This search varies the strain along [001] under uniaxial stress for VCu3S4 (P-43m). The target is a volume per atom of 18.510 Å³, give or take 0.020 Å³. The calculations use LDA in GPAW. The runs are limited to 0, +1.2, +2.4 and +3.6 %.

A run at 0 % comes first. It gives 18.066 Å³. The value so far is too low. We know that stretching a crystal usually gives it more volume. This points to +1.2 % as the next setting. It gives 18.208 Å³. A straight line through the two latest points suggests +3.8 %. Running at +3.6 %, as close as the settings allow, gives 18.498 Å³. This is within the tolerance of the target, 18.510 Å³. The search ends here, after three runs.